At which biaxial strain in the (0001) plane does the density of In4AsP3 (R3m) come to 5.031 g/cm³, within a tolerance of 0.010 g/cm³? To answer this, a series of PBEsol calculations was run in VASP 6.6.1. Calculations are available only at -2, -1, 0, +1 and +2 %, so the answer can be given only in terms of these settings.

Starting at 0 %, the first run returns 4.990 g/cm³.

The value obtained so far is too low, and since stretching a crystal usually lowers its density, the next run was placed at -1 %, which gave 5.061 g/cm³. Since the target of 5.031 g/cm³ falls between the results at -1 % and 0 %, two adjacent settings, and neither is within the tolerance, the search concludes without a match. The nearer of the two is -1 %, which gave 5.061 g/cm³, and a linear interpolation suggests that the target would be reached near -0.6 %.